The goal is a band gap of 4.96 eV for Si3Ge3N8 (P31c), with a tolerance of 0.05 eV, and the setting we vary is the biaxial strain in the (0001) plane. Each run is a GLLB-SC calculation in GPAW. The structures weren't relaxed again. They had been relaxed with r2SCAN before. Runs exist for 0, +1, +2 and +3 %. Those are the only settings we can pick from.

So first we try 0 %. That gives 5.56 eV. So the opening run was at the edge of the range, and it gave too high a value. There is no room to go further out, which means every remaining candidate is on one side. We take +1 % next and get 5.26 eV. Using a straight line through the two latest runs, we'd expect the target at about +2.0 %. We run the nearest setting, +2 %, and get 4.93 eV. That meets the target of 4.96 eV within the tolerance. The search took three runs in total.